## Finding the biaxial strain in the (010) plane that gives NbW2MoSe8 (Pmm2) a wanted density

The task: find the biaxial strain in the (010) plane at which NbW2MoSe8 (Pmm2) has a density of 8.288 g/cm³, to within 0.020 g/cm³. Each run is a PBE+D3(BJ) calculation in VASP. Keep in mind that runs can be done at -2.25, -1.5, -0.75 and 0 % and nowhere in between.

Start with 0 %: the result is 8.190 g/cm³.

The value is too low. Since stretching a crystal usually lowers its density, the next setting to try is -0.75 %, which gives 8.290 g/cm³.

That is close enough to the target of 8.288 g/cm³, and we are done after two runs.